The question is which biaxial strain in the (0001) plane gives Mo2Se3S (P3m1) a mean nearest-neighbour distance of 2.4888 Å, allowing a deviation of 0.0010 Å. I answer it with SevenNet 0.13.0, at the SevenNet-0+D3(BJ) level. I can only run calculations at the following settings: -1.5, -0.75, 0, +0.75 and +1.5 %.

The run at 0 % comes first and gives 2.4931 Å. Because stretching a crystal usually moves its atoms apart, a value that is too high tells me which side to search. I choose −0.75 % and obtain 2.4882 Å. This result lies close enough to 2.4888 Å, and the search ends after two runs.